Selecting among crystals of space group P4/mmm by maximum atomic spin moment

Out of 9 crystals of space group P4/mmm, one with a maximum atomic spin moment of 2.85 μB is wanted, within 0.07 μB. The maximum atomic spin moment of each candidate is calculated separately, with RPBE in VASP. Before these calculations, the structures were relaxed with PBEsol. For each candidate, the density of states near the Fermi level has been calculated before. These values are collected in the table below.

```
candidate  DOS within 0.2 eV of the Fermi level (states/eV per atom)
FeNi                                                             0.6
La2VAlO6                                                         0.2
La2AlRuO6                                                        0.3
HfFe2W                                                           0.8
La2AlFeO6                                                        0.3
FeNi6Pt                                                          1.2
FeCo6Pt                                                          1.1
CoCu3                                                            0.7
FePd6Pt                                                          1.1
```

Among crystals of space group P4/mmm, a higher density of states near the Fermi level has mostly gone together with a larger maximum atomic spin moment in earlier results, and the search uses this to choose the next candidate.

The first candidate is La2AlFeO6, and its maximum atomic spin moment comes out at 2.23 μB.

This is too low, so the next candidate has a higher density of states near the Fermi level: FeNi, whose density of states near the Fermi level is 0.6 states/eV per atom. It gives 2.58 μB.

A linear estimate puts the target at a density of states near the Fermi level of about 0.8 states/eV per atom. Of the remaining crystals, HfFe2W comes closest with 0.8 states/eV per atom, and its calculation gives 1.15 μB.

With HfFe2W, the value moved away from the target despite the rule of thumb, so the density of states near the Fermi level is not the whole story. The search carries on from here. Since the value is too low, the next choice is FeNi6Pt, with a higher density of states near the Fermi level of 1.2 states/eV per atom. The result is 2.84 μB.

That value is close enough to 2.85 μB, so this crystal is the one sought, found after four runs.